## Target volume per atom of Li2MgMn3O8 (R-3m): scan in biaxial strain in the (0001) plane

Calculations with VASP 6.6.1 at the PBE level are used to find the biaxial strain in the (0001) plane at which Li2MgMn3O8 (R-3m) has a volume per atom of 9.848 Å³ ± 0.020 Å³. No runs are provided outside the set -2.4, -1.6, -0.8 and 0 %.

Run 1: 0 %, result 10.081 Å³.

−1.6 % is chosen next. The value so far is too high, and stretching a crystal usually gives it more volume. The run with −1.6 % gives 9.847 Å³. This value meets the target within the tolerance, and the search is finished after two runs.